Using PBEsol in the unnamed code, the volume per atom was computed candidate by candidate to find, among 11 crystals of space group Cmce, one at 27.846 Å³ within 0.800 Å³.

The mean atomic mass, already known for every candidate, is listed in the following table.

\begin{tabular}{lr}
\hline
candidate & mean atomic mass (u) \\
\hline
In & 114.82 \\
Ca2RuO4 & 35.03 \\
Sn & 118.71 \\
CoGe2 & 68.06 \\
Mn & 54.94 \\
Ti & 47.87 \\
Mg & 24.30 \\
Br & 79.90 \\
N & 14.01 \\
Tl & 204.38 \\
Rb & 85.47 \\
\hline
\end{tabular}

Previous results on crystals of space group Cmce showed the mean atomic mass and the volume per atom mostly rising together, those with a higher mean atomic mass having a larger volume per atom. This guided the search.

The calculation for Sn, the first candidate, yielded 31.196 Å³.

The result exceeded the target, so a candidate with a lower mean atomic mass was calculated next. For In, with 114.82 u, the result was 28.262 Å³.

This crystal was therefore identified as the one sought, and the search ended after two runs.